The task: find the share of Ca replaced by Ba at which Ca3SbN (Pm-3m) has a density of 4.700 g/cm³, within 0.100 g/cm³. We use PBE in VASP 6.6.1 for each run. Pick from 0, 33.3, 66.7, 83.3 and 100 %. Those are the only settings we can run.

At 33.3 %, the first run gives 4.336 g/cm³. This is below the target. One point alone shows no direction, so we add a run at 66.7 %. It gives 4.910 g/cm³. Neither 33.3 % nor 66.7 % gives a result within the tolerance. These two settings sit next to each other, and 4.700 g/cm³ lies between what they give. So there is no setting left to try. The nearest result comes from 66.7 %: 4.910 g/cm³. Joining the two results with a straight line gives about 54 % for the target.